The question here is at which biaxial strain in the (0001) plane the mean nearest-neighbour distance of AlInAsP (P3m1) reaches 2.420 Å, within 0.001 Å. I answered it with GFN1-xTB calculations in tblite 0.8.0. Only a fixed set of settings could be run, namely -1, -0.5, 0, +0.5 and +1 %.

I began at 0 %, which gave 2.411 Å. It is known that stretching a crystal usually moves its atoms apart. Because the current value was too low, this pointed to +0.5 % as the next setting, and the run there gave 2.416 Å. The last two runs, joined by a straight line, point to about +0.90 %. I therefore calculated at +1 % and obtained 2.420 Å. With this value inside the tolerance, I ended the search, having made three runs.